I looked for a crystal among 9 crystals that contain nitrogen with a band gap of 1.571 eV, within 0.200 eV, calculating the band gap for one candidate at a time with PBE in SIESTA. Before these calculations, I relaxed all structures with PBEsol.

The mean atomic mass of each candidate is already known and is listed in the following table.

```
candidate         mean atomic mass (u)
SiGeSnN4 (Pm)                     39.4
ScAl4GaN6 (Cm)                    25.6
Ba3P6N8O6 (P-3)                   35.0
HfWN2 (P-6)                       97.6
Sc2GaBN4 (Pm)                     28.3
ZrTiCr2N4 (Pmm2)                  37.4
Si3N4 (P31c)                      20.0
VNF (Cmmm)                        28.0
AlGa3As2N2 (Pm)                   51.8
```

Earlier results for crystals that contain nitrogen show that those with a higher mean atomic mass mostly have a smaller band gap. I used this to guide the choice of the next candidate.

For the first candidate, Ba3P6N8O6, the calculation gives 4.587 eV.

To bring the result down, I turned to AlGa3As2N2, which has a higher mean atomic mass of 51.8 u. Its result is 0.000 eV.

A linear estimate from the last two points gives a mean atomic mass of about 46.0 u, so I chose SiGeSnN4, whose mean atomic mass of 39.4 u is the nearest among the remaining candidates. This gives 1.626 eV.

That is within the tolerance of the target, and I stopped the search at this crystal.